The aim was to find which of 13 crystals that contain tin had a minimum direct gap of 2.523 eV, within 0.100 eV. The minimum direct gap was calculated for one candidate at a time with r2SCAN in VASP. For each candidate, the mean nearest-neighbour distance from earlier calculations is given here.

| candidate | mean nearest-neighbour distance (Å) |
|---|---|
| CsSnIBrCl (P4/mmm) | 3.120 |
| SnPb5S6 (C2/m) | 2.949 |
| SiGeSnSe6 (Cc) | 2.345 |
| Ge3SnTe2Se2 (C2/m) | 2.842 |
| Si2SnO6 (C2/c) | 1.659 |
| GaSnCl5 (Immm) | 2.409 |
| ZnSnPbSe4 (I-4) | 2.566 |
| Ge2Sn6Te2Se5S (Pm) | 2.695 |
| Cs2SnPbF6 (P4/mmm) | 2.570 |
| TiGeSn2O8 (Cmm2) | 1.946 |
| Li2SnO3 (Cmc2_1) | 1.937 |
| Si5Sn (I-4m2) | 2.408 |
| Ba2TiSnO6 (Fm-3m) | 2.173 |

The choice of the next candidate was guided by earlier results for crystals that contain tin: in these, a larger mean nearest-neighbour distance was mostly found together with a smaller minimum direct gap.

First, SiGeSnSe6 was calculated, giving 1.657 eV. The value fell short of the target, so the search moved to a smaller mean nearest-neighbour distance, taking TiGeSn2O8 (1.946 Å). It gave 2.599 eV. This crystal satisfied the target within the tolerance, and no further candidates were checked.